Finding the share of Ga replaced by Zn at which Ga4InSb5 (Cm) reaches the wanted lattice parameter c

The question here is at which share of Ga replaced by Zn the lattice parameter c of Ga4InSb5 (Cm) reaches 10.875 Å, within 0.001 Å. I answered it with MACE-MPA-0 calculations in MACE. I should say that runs are possible at 0, 8.33, 12.5 and 25 % and at nothing in between.

At 0 %, the first calculation gave 10.884 Å. The first run was at one end of the available settings, and its result came out too high. That leaves only the settings on one side, so the next run used 8.33 %, which gives 10.877 Å.

The linear estimate from the two latest runs is about 10.7 %. At 12.5 %, the nearest setting available, the result was 10.875 Å. That meets the target within the tolerance, so there was no need to go further. In all, the search used three runs.